### Picking one of the crystals that contain indium by its band gap

Which of these 9 crystals that contain indium has a band gap of 1.44 eV, within 0.05 eV? To find out, I calculate the band gap for one candidate at a time with revPBE in GPAW. These values were computed on structures that had already been relaxed with r2SCAN.

The table below gives the known mean atomic mass of each candidate.

| candidate | mean atomic mass (u) |
|---|---|
| Be3InBi2P (P-6m2) | 84.4 |
| In5PS4Cl2 (Amm2) | 67.0 |
| AlIn2Sb3 (Imm2) | 103.7 |
| AlIn2P3 (Imm2) | 58.3 |
| In3Ag3PbSb (Pm) | 124.6 |
| In5SbAs3P (Cm) | 95.2 |
| AlIn2As3 (Imm2) | 80.2 |
| In2O3 (R-3c) | 55.5 |
| AlIn2N3 (Imm2) | 49.8 |

What helps here is that, for crystals that contain indium, earlier results show a higher mean atomic mass mostly going with a smaller band gap. I picked candidates on that basis.

The first candidate was In3Ag3PbSb, with a band gap of 0.00 eV. Too low, so the search moved to a lower mean atomic mass. The next candidate, AlIn2P3 with 58.3 u, gave 1.44 eV. That matches the target of 1.44 eV within the tolerance, so this is the crystal I was looking for. It took two runs to find it.